Our goal is a minimum direct gap of 0.7 eV, within 0.1 eV, and the candidates are 9 crystals that contain oxygen. Each is calculated separately with PBE+D3 using CP2K 2026.2. Before these calculations, the crystal structures had been relaxed with a different method, namely PBEsol.

Below, the candidates are listed together with their mean atomic mass, which is already known.

```
candidate,mean atomic mass (u)
GeTeO4 (Cmmm),44
Mg2ZnO3 (Immm),27
LaAlO3 (R-3c),43
AlInO3 (R3c),38
Na2GeO3 (Cmc2_1),28
MgZn2O3 (Immm),34
Ba2Ga2HgO6 (R-3m),65
SiGeSn2O8 (Pmmm),39
Zn2CdO3 (Immm),49
```

Among crystals that contain oxygen, a higher mean atomic mass has mostly gone together with a smaller minimum direct gap in earlier results, and the search uses this to decide which candidate to try. The first candidate is Na2GeO3, and its minimum direct gap comes out as 3.4 eV. That result is too high, so a crystal with a higher mean atomic mass comes next: Zn2CdO3, whose mean atomic mass is 49 u. It gives 0.8 eV. Because this result meets the target of 0.7 eV within the tolerance, this crystal is the one the search was after.